## Which of the crystals with the half-Heusler structure has the elastic constant C44 we need

To find a crystal with an elastic constant C44 of 33.62 GPa (within 2.00 GPa) among 14 crystals with the half-Heusler structure, I ran MACE-MPA-0 calculations in MACE, one candidate after another. Here are the mean nearest-neighbour distances of the candidates, as known from previous calculations:

```json
[
  {"candidate": "ScNiSb", "mean nearest-neighbour distance (Å)": 2.65},
  {"candidate": "LiTbPb", "mean nearest-neighbour distance (Å)": 2.88},
  {"candidate": "LiInSn", "mean nearest-neighbour distance (Å)": 2.93},
  {"candidate": "ScAuSn", "mean nearest-neighbour distance (Å)": 2.83},
  {"candidate": "HfCoSi", "mean nearest-neighbour distance (Å)": 2.49},
  {"candidate": "ScNiAs", "mean nearest-neighbour distance (Å)": 2.52},
  {"candidate": "NbPtSi", "mean nearest-neighbour distance (Å)": 2.59},
  {"candidate": "TiFeP", "mean nearest-neighbour distance (Å)": 2.37},
  {"candidate": "TaFeSb", "mean nearest-neighbour distance (Å)": 2.56},
  {"candidate": "TiRuTe", "mean nearest-neighbour distance (Å)": 2.67},
  {"candidate": "HfIrAs", "mean nearest-neighbour distance (Å)": 2.65},
  {"candidate": "PtRhSi", "mean nearest-neighbour distance (Å)": 2.45},
  {"candidate": "ZnGaAu", "mean nearest-neighbour distance (Å)": 2.66},
  {"candidate": "NbNiSi", "mean nearest-neighbour distance (Å)": 2.45}
]
```

Earlier results for crystals with the half-Heusler structure show that those with a larger mean nearest-neighbour distance mostly have a lower elastic constant C44, and I used that to guide the choice.

NbNiSi was calculated first and gave an elastic constant C44 of 70.60 GPa. Too high, so I moved to a crystal with a larger mean nearest-neighbour distance, namely TiRuTe (2.67 Å), which gave 52.12 GPa. Drawing a straight line through the two latest results gives about 2.89 Å for the mean nearest-neighbour distance. LiTbPb, at 2.88 Å, is the nearest of the remaining crystals, and its result was 36.14 GPa. A linear estimate based on the last two runs points to a mean nearest-neighbour distance of about 2.91 Å, so I took LiInSn, whose mean nearest-neighbour distance of 2.93 Å is the nearest remaining. It gave 11.45 GPa. I've come to the end of the search without finding a match. Going by the results so far and the rule we've been searching by, the crystal we want should have a mean nearest-neighbour distance between 2.88 Å and 2.93 Å, but none of the candidates I haven't yet tried falls in that range. Over four runs in all, the nearest I got was LiTbPb, at 36.14 GPa.